Which of 13 crystals of space group R-3m has a volume per atom of 13.6 Å³, within 0.7 Å³? We calculate the volume per atom with r2SCAN+rVV10 in the unnamed plane-wave code, one candidate at a time.

For every candidate, the mean atomic mass is known in advance and listed below.

```
candidate    mean atomic mass (u)
Sb2TeS2                        87
Ga2GeTe4                      103
Sc2GeTe4                       96
Mg3Zn2O5                       28
Y4Te3                         105
PbAs2Te2Se2                   110
Sc2SnTe4                      103
Nb2Co3Mo                       76
Sc2PbTe4                      115
Hf2GaC                        110
NiMo                           77
AgMo                          102
CuPdGe4                        77
```

Earlier results show that, for crystals of space group R-3m, the volume per atom is mostly larger where the mean atomic mass is higher. This is the rule we use to pick candidates.

The first candidate is Sc2GeTe4, and its volume per atom comes out at 29.1 Å³. That is too high, so next we take a crystal with a lower mean atomic mass: Mg3Zn2O5, whose mean atomic mass is 28 u. It gives 9.4 Å³. The value lies below the target, so we turn to Nb2Co3Mo, whose mean atomic mass of 76 u is higher. It comes out at 13.5 Å³. This crystal matches the target of 13.6 Å³, so the search ends after three runs.